The target is a mean nearest-neighbour distance of 2.6966 Å for In3SbAs2 (Cm), with a tolerance of 0.0010 Å. The setting to be varied is the biaxial strain in the (010) plane. All runs use PET-OMat-S+D3(BJ) in UPET 0.3.1. Only the settings 0, +0.75, +1.5 and +2.25 % can be computed. Values between them are not available.

At +0.75 %, the starting point, the value is 2.6869 Å. The current value is too low. We recall that stretching a crystal usually moves its atoms apart. This points to +1.5 % as the next setting, and the calculation gives 2.6963 Å. This is within the tolerance. No further run is needed.